To find a crystal with an elastic constant C11 of 315 GPa (within 10 GPa) among 10 crystals that contain rubidium, I ran SevenNet-l3i5 calculations in SevenNet 0.13.0, one candidate after another. For each candidate, the formation energy is known from earlier work, and I've listed it below.

| candidate | structure | formation energy (eV/atom) |
|---|---|---|
| RbLaZr2S6 | P4/mmm | -1.57 |
| RbLaZr2O6 | P4/mmm | -3.11 |
| RbLaSn2O6 | P4/mmm | -2.09 |
| RbLaHf2O6 | P4/mmm | -3.27 |
| RbNaSe | half-Heusler | -0.98 |
| Rb3Ta2NbO9 | P-3m1 | -2.49 |
| CsRbHfCl6 | F-43m | -2.05 |
| RbBiF4 | R-3m | -2.63 |
| Rb2Hf2O5 | P4/mmm | -2.76 |
| Rb4MoS4 | P-43m | -0.99 |

I chose candidates with one trend in mind: in earlier results for crystals that contain rubidium, those with a higher formation energy tend to have a lower elastic constant C11.

RbLaSn2O6 was calculated first and gave an elastic constant C11 of 261 GPa. Since the result is below the target, I picked Rb3Ta2NbO9, whose formation energy is lower, at -2.49 eV/atom. It came out at 322 GPa. So this is the crystal in question, and the search ended after two runs.